The aim was to find the share of Hg replaced by Mg at which the maximum zone-centre vibration frequency of HgTe (zinc blende) reached 260.30 cm⁻¹, within 2.00 cm⁻¹. This was determined by calculations with SG4 in VASP. Only the settings 0, 25, 50, 75 and 100 % were open to calculation.

At 25 %, the starting point, the result was 243.25 cm⁻¹. Because the value was too low and the direction of change was not yet known, 50 % was tried next, with a result of 253.57 cm⁻¹.

A linear estimate from the last two runs gave about 66 %, and the calculation was therefore made at 75 %, the nearest setting, yielding 264.90 cm⁻¹. No setting met the tolerance. The target of 260.30 cm⁻¹ fell between the results for the neighbouring settings 50 % and 75 %, yet both missed it. 75 % came closest, at 264.90 cm⁻¹. Linear interpolation between the two placed the target at about 65 %.

A record of all runs, kept in the order in which they were made, follows.

```
share replaced (%)	max. vibration at Γ (cm⁻¹)
25	243.25
50	253.57
75	264.90
```